This search determines which of 12 crystals of space group Pm-3m reaches a bulk modulus of 291 GPa within 4 GPa. The bulk modulus is obtained with SevenNet-l3i5 in SevenNet 0.13.0, for one candidate per run.

The volume per atom of each candidate, known from earlier calculations, is listed below.

\begin{tabular}{lr}
\hline
candidate & volume per atom (Å³) \\
\hline
Sr3MgO & 31.08 \\
Ca3SbN & 23.17 \\
YTi3N & 16.44 \\
Ca3AsN & 21.68 \\
Nb4CN3 & 11.11 \\
MgCd3O4 & 12.91 \\
CoNi3Cu8 & 13.61 \\
Ca3AuN & 22.73 \\
Y4PN3 & 16.97 \\
Li12Ag3Hg & 17.21 \\
Ca3BiN & 23.79 \\
Mg3ZnSe4 & 20.56 \\
\hline
\end{tabular}

For crystals of space group Pm-3m, earlier results indicate that volume per atom and bulk modulus mostly move in opposite directions: a larger volume per atom goes with a lower bulk modulus. This relation is used to select candidates. Candidate 1: Mg3ZnSe4. Calculated bulk modulus: 67 GPa. Since the value falls short of the target, the search moves to a smaller volume per atom. Nb4CN3, at 11.11 Å³, gives 290 GPa. This crystal meets the criterion, which concludes the search.